# A target density among crystals that contain rhenium

This brief searches 15 crystals that contain rhenium for a density of 12.41 g/cm³ within 0.40 g/cm³. Candidates are calculated one by one with PBE in the unnamed plane-wave code. The candidates are listed below with their mean atomic mass, which is already known.

| candidate | mean atomic mass (u) |
|---|---|
| Re2Sb (P6/mmm) | 164.7 |
| Tl2Re (P4/mmm) | 198.3 |
| CoRe2 (R-3m) | 143.8 |
| ReBr2 (P4/nmm) | 115.3 |
| RbReB2 (P4mm) | 73.3 |
| Cs3Re (Cu3Au type) | 146.2 |
| CsRe (CsCl type) | 159.6 |
| SrRe3 (P-62m) | 161.6 |
| Cr2Re (cubic Laves) | 96.7 |
| RbRu2Re3 (P4/mmm) | 141.0 |
| ReBr2 (fluorite) | 115.3 |
| Sc3Re (P6/mmm) | 80.3 |
| SrRe (CsCl type) | 136.9 |
| Rb2Re (P6/mmm) | 119.0 |
| Zr3Ti3TaRe5 (P1) | 127.4 |

In crystals that contain rhenium, as earlier results show, a higher density mostly accompanies a higher mean atomic mass. The search uses this as a guide.

The search starts with Tl2Re, which gives 13.64 g/cm³. Above target. Next is Re2Sb, whose mean atomic mass is lower, at 164.7 u. It returns 14.93 g/cm³. Contrary to the rule of thumb, the result for Re2Sb moves away from the target, so the mean atomic mass is only a rough guide. The search continues. As the value is above the target, CoRe2 is chosen next for its lower mean atomic mass of 143.8 u. It yields 17.50 g/cm³. Against the rule of thumb, CoRe2 lands further from the target. The mean atomic mass alone does not decide the outcome, and the search goes on. As the value is above the target, Cr2Re is chosen next for its lower mean atomic mass of 96.7 u. It yields 12.74 g/cm³. That matches the target of 12.41 g/cm³ within the tolerance, so this is the crystal looked for, found after four runs.